# Volume per atom among crystals that contain europium

The aim is to identify, among 11 crystals that contain europium, a crystal whose volume per atom is 22.32 Å³ within 0.60 Å³. Calculations with PBEsol in VASP 6.6.1 are performed on one candidate at a time. The table below gives the mean atomic mass, known in advance, for every candidate.

| candidate | mean atomic mass (u) |
|---|---|
| Eu2O3 (P-3m1) | 70.4 |
| SrEu (Cmmm) | 119.8 |
| EuSnN2 (P3m1) | 74.7 |
| EuZn3 (Fm-3m) | 87.0 |
| EuAl3Ru2 (P6/mmm) | 72.5 |
| EuO (rock salt) | 84.0 |
| YbEuMg4Bi4 (C2/m) | 125.8 |
| EuSi2 (P4_132) | 69.4 |
| EuAgAs (P6_3/mmc) | 111.6 |
| Eu2Sc2As2C (P-6m2) | 79.4 |
| Li2EuAg3 (Cmmm) | 81.6 |

Among crystals that contain europium, previous calculations indicate that a higher mean atomic mass generally accompanies a larger volume per atom. The search is directed accordingly.

The first candidate is EuO, and its volume per atom comes out at 15.27 Å³.

The value lies below the target. The next candidate is therefore EuAgAs, with a higher mean atomic mass of 111.6 u, and its calculation yields 22.26 Å³.

With this value the search is complete, as this crystal meets the requirement.